Among 10 crystals that contain carbon, I wanted one with a formation energy of -0.7651 eV/atom, to within 0.0600 eV/atom. The formation energy was calculated with r2SCAN in GPAW for one candidate at a time. I collected the volume per atom of the candidates from earlier calculations in this table:

| candidate | structure | volume per atom (Å³) |
|---|---|---|
| Al2TeC | R3m | 19.287 |
| AlCo3C | Pm-3m | 10.102 |
| TiSi5C6 | P3m1 | 10.833 |
| GeSn6C5 | Pmm2 | 17.675 |
| Si4GeSnC4 | P3m1 | 13.246 |
| GeSnPbC | Pmm2 | 23.292 |
| TiVC2 | P4/mmm | 9.536 |
| ZrHfC2 | R-3m | 12.795 |
| Ge5SnC6 | Cm | 12.615 |
| Nb3VSiC3 | P3m1 | 11.980 |

For crystals that contain carbon, earlier results point to a pattern: a larger volume per atom usually comes with a higher formation energy. That is what I went by here.

The first candidate is AlCo3C, and its formation energy comes out as -0.0844 eV/atom.

Too high. I moved to TiVC2, whose volume per atom is smaller at 9.536 Å³, and got -0.7788 eV/atom.

That is close enough to -0.7651 eV/atom, so the search ends with this crystal.